The aim is to find the biaxial strain in the (0001) plane at which SiO2 (P6_222) has a minimum direct gap of 7.485 eV (tolerance 0.008 eV). Calculations were run with HSE06@PBE in GPAW 26.7.0. Structures were taken as relaxed with PBEsol prior to the calculations reported here. The available settings are limited to -3, -2, -1 and 0 %.

At 0 %, the starting point, the result is 7.639 eV. The first run used a setting at one end of the available range, and its value was too high. Only settings on one side therefore remain, and the next is -1 %, which gives 7.600 eV.

Still short of the target, though heading the right way. Continuing to -2 % gives 7.551 eV. From a linear estimate the target should lie at roughly -3.3 %. The run is made at -3 %, the closest available setting, and returns 7.488 eV. As this is close enough to the target of 7.485 eV, no further runs were needed.